# Locating a required Young's modulus among crystals of space group P3m1 that contain sulfur

Which of these 13 crystals of space group P3m1 that contain sulfur reaches a Young's modulus of 16 GPa, within 2 GPa? Candidates are calculated singly with rVV10 in the unnamed plane-wave code.

From earlier calculations, the candidates have the following values of mean nearest-neighbour distance.

```json
[
  {"candidate": "In4TeSeS2", "mean nearest-neighbour distance (Å)": 2.69},
  {"candidate": "Mo4TeS7", "mean nearest-neighbour distance (Å)": 2.47},
  {"candidate": "Ga3InS4", "mean nearest-neighbour distance (Å)": 2.42},
  {"candidate": "TiSnSe2S2", "mean nearest-neighbour distance (Å)": 2.59},
  {"candidate": "MoSnSeS3", "mean nearest-neighbour distance (Å)": 2.56},
  {"candidate": "PtSO", "mean nearest-neighbour distance (Å)": 2.25},
  {"candidate": "Si4Se7S", "mean nearest-neighbour distance (Å)": 2.46},
  {"candidate": "Hf2TeSe2S", "mean nearest-neighbour distance (Å)": 2.69},
  {"candidate": "WMoSe2S2", "mean nearest-neighbour distance (Å)": 2.51},
  {"candidate": "PtSnSe2S2", "mean nearest-neighbour distance (Å)": 2.59},
  {"candidate": "Zr4Te3Se3S2", "mean nearest-neighbour distance (Å)": 2.75},
  {"candidate": "V2TeSe2S", "mean nearest-neighbour distance (Å)": 2.51},
  {"candidate": "HgGeS", "mean nearest-neighbour distance (Å)": 2.83}
]
```

Earlier results for crystals of space group P3m1 that contain sulfur show that a larger mean nearest-neighbour distance mostly goes with a lower Young's modulus. This guides the choice. First, PtSnSe2S2. Its Young's modulus comes out as 57 GPa. Too high, so the next pick has a larger mean nearest-neighbour distance: Zr4Te3Se3S2, 2.75 Å, giving 28 GPa. Linear estimate from the last two results: a mean nearest-neighbour distance of about 2.82 Å. The closest remaining candidate is HgGeS, at 2.83 Å. It gives 16 GPa. Its value matches 16 GPa within the tolerance, so this is the crystal looked for.